Which of 14 crystals with the rock-salt structure has an elastic constant C44 of 124.75 GPa, within 8.00 GPa? The elastic constant C44 is calculated with PET-OMat-S in UPET 0.3.1, one candidate at a time.

Earlier calculations already give the mean nearest-neighbour distance of each candidate. The table below lists them.

| candidate | mean nearest-neighbour distance (Å) |
|---|---|
| LaSb | 3.27 |
| ZnTe | 2.89 |
| ZnSe | 2.69 |
| BaS | 3.23 |
| YSb | 3.10 |
| SmO | 2.48 |
| SnTe | 3.20 |
| VC | 2.08 |
| HoN | 2.44 |
| ZrSi | 2.70 |
| AlN | 2.03 |
| GeTe | 3.00 |
| YS | 2.76 |
| ScSb | 2.95 |

Earlier results for crystals with the rock-salt structure show a pattern. Those with a larger mean nearest-neighbour distance mostly have a lower elastic constant C44. That helps steer the search.

First up is LaSb, with a result of 15.70 GPa. The result falls short. We turn to a crystal with a smaller mean nearest-neighbour distance: ZrSi, at 2.70 Å. Its result is 17.17 GPa. This is below the target. A candidate with a smaller mean nearest-neighbour distance should help, and VC has one, at 2.08 Å. Its result is 199.55 GPa. The last two results define a straight line. It reaches the target at a mean nearest-neighbour distance of roughly 2.33 Å. HoN, at 2.44 Å, is the nearest candidate left, and it gives 124.69 GPa. That makes this crystal the answer. It took four runs to find it.